Pressure and the band gap of Zn2SeS (R3m)

This section asks one question. What pressure gives Zn2SeS (R3m) a band gap of 2.161 eV, within 0.010 eV? Runs with r2SCAN in GPAW 26.7.0 settle it. The available settings are 0, 1.5, 3 and 4.5 GPa. No others can be used.

We start at 3 GPa. The result is 2.230 eV. The value is too high. A single run gives no direction, so we try 4.5 GPa. The result is 2.300 eV. The last two runs suggest, on a straight line, about 1.5 GPa. So the next run is at 1.5 GPa, the nearest setting. It gives 2.155 eV. The result lies within the tolerance. No further runs are needed.